Ti2NbN3 (P-3m1): finding the biaxial strain in the (0001) plane that gives the wanted volume per atom

I looked for the biaxial strain in the (0001) plane that gives Ti2NbN3 (P-3m1) a volume per atom of 10.27 Å³, allowing 0.02 Å³ either way. The calculations use PBE in VASP 6.6.1. The available runs cover -1.2, 0, +1.2 and +2.4 % and nothing in between.

The first run, at +1.2 %, gives 10.12 Å³. At this point the value was too low, and it is known that stretching a crystal usually gives it more volume. Following that, I tried +2.4 %, which gave 10.26 Å³. That is close enough, so no further runs were needed.